The runs below search for the biaxial strain in the (001) plane that gives CaCdO2 (P4/mmm) a minimum optical phonon frequency of 124.9 cm⁻¹, allowing 1.0 cm⁻¹ either way. They were done with PBE in VASP. The settings covered by the runs are 0, +1.2, +2.4 and +3.6 %. No other settings can be checked with this data.

At 0 %, the first calculation gives 127.7 cm⁻¹. The search started at one end of the available settings. That first value is too high, so the remaining candidates all lie on one side, and +2.4 % comes next. Its result is 119.2 cm⁻¹.

Drawing a straight line through the last two results puts the target near +0.8 %. The closest setting that can be used is +1.2 %, and it gives 124.5 cm⁻¹. This is within the tolerance, and the search ends after three runs.